The question is which of 14 crystals that contain silicon reaches a transverse speed of sound of 1.861 km/s, to within 0.100 km/s. Each candidate is calculated separately with SevenNet-0, using SevenNet. The following table gives the mean nearest-neighbour distance of the candidates, taken from earlier calculations.

| candidate | structure | mean nearest-neighbour distance (Å) |
|---|---|---|
| In2SiGeO7 | Cm | 1.772 |
| Si5Ge6Sn | Pmm2 | 2.439 |
| HfTiSiGeO8 | I-4m2 | 1.763 |
| W2MoSi6 | Immm | 2.611 |
| HfTiMo2Si8 | P2 | 2.565 |
| Pd3PtSi8 | Pm-3m | 2.524 |
| TiSiN2O | Cm | 1.733 |
| CoPtSiGe | Pm | 2.345 |
| Al2Ga2SiO8 | Cm | 1.810 |
| Th2SiGeTe2 | P4/mmm | 3.083 |
| SiGeSn2O8 | Cmm2 | 1.890 |
| YScSiGeO7 | P1 | 1.781 |
| SiGeO4 | I-4 | 1.655 |
| Si5SnC6 | P3m1 | 1.916 |

Earlier results for crystals that contain silicon show that those with a larger mean nearest-neighbour distance mostly have a lower transverse speed of sound. This rule guides the choice of the next candidate.

The first candidate is HfTiSiGeO8. Its transverse speed of sound comes out as 3.684 km/s. The result is above the target. The next choice is a crystal with a larger mean nearest-neighbour distance: Pd3PtSi8, at 2.524 Å. It gives 1.774 km/s. Pd3PtSi8 meets the target with 1.774 km/s. The search took two runs.